The minimum optical phonon frequency of Ca3PbO (Pm-3m) depends on the pressure, and the task is to find the setting at which it equals 91 cm⁻¹ within 1 cm⁻¹. All calculations use PBE in VASP. It should be kept in mind that the runs are restricted to the settings 0, 1, 2 and 3 GPa.

At 0 GPa, the first run gives a value of 88 cm⁻¹.

The search began at one of the two extreme settings, and the value obtained there was too low. This leaves only the settings on a single side as options, and 1 GPa was run next. It gave 93 cm⁻¹.

The target of 91 cm⁻¹ lies between the results for 0 GPa and 1 GPa, which are neighbouring settings, yet neither result falls within the tolerance. The closest is 1 GPa, with 93 cm⁻¹. A straight line between the two results reaches the target at about 0.6 GPa.